We want to find the share of Ni replaced by Co at which the density of states near the Fermi level of Ni3AuSn4 (P2/m) comes to 0.522 states/eV per atom, to within 0.010 states/eV per atom, and use PBEsol calculations in GPAW for this purpose. It is worth keeping in mind that the runs are limited to a fixed set of settings, namely 0, 33.3, 66.7 and 100 %.

The search begins at 0 %, where the value is 0.474 states/eV per atom. Since the first run, made at the end of the range, gave a value that was too low, every setting that could raise it lies on the same side. We take 33.3 % next and find 0.522 states/eV per atom. This result is close enough to the target of 0.522 states/eV per atom, and the search stops after two runs.